Which of 12 crystals of two elements has an estimated Vickers hardness of 5.9 GPa, within 0.5 GPa? We calculate the estimated Vickers hardness with rev-vdW-DF2 in CP2K, one candidate at a time. The table lists the mean nearest-neighbour distance for each candidate. These values come from earlier calculations.

| candidate | structure | mean nearest-neighbour distance (Å) |
|---|---|---|
| Sn3N4 | I-43d | 2.09 |
| GaAs | zinc blende | 2.49 |
| AlP | wurtzite | 2.38 |
| AlSb | zinc blende | 2.70 |
| SnC3 | P-4m2 | 1.82 |
| BAs | zinc blende | 2.08 |
| AlAs | zinc blende | 2.48 |
| InSb | zinc blende | 2.88 |
| GeSn | wurtzite | 2.69 |
| SnC | zinc blende | 2.21 |
| GeSn | zinc blende | 2.70 |
| GaSb | zinc blende | 2.70 |

Among crystals of two elements, earlier results link mean nearest-neighbour distance and estimated Vickers hardness: those with a larger mean nearest-neighbour distance mostly have a lower estimated Vickers hardness. This helps us pick.

1. For InSb, the first candidate, the estimated Vickers hardness is 2.6 GPa.
2. The result is below the target. Next: a crystal with a smaller mean nearest-neighbour distance, namely GeSn (wurtzite) (2.69 Å). Result: 4.1 GPa.
3. A straight line through the last two results reaches the target at a mean nearest-neighbour distance near 2.46 Å. The closest candidate still left is AlAs (2.48 Å), which gives 6.1 GPa.

This crystal meets the target of 5.9 GPa. The search ends after three runs.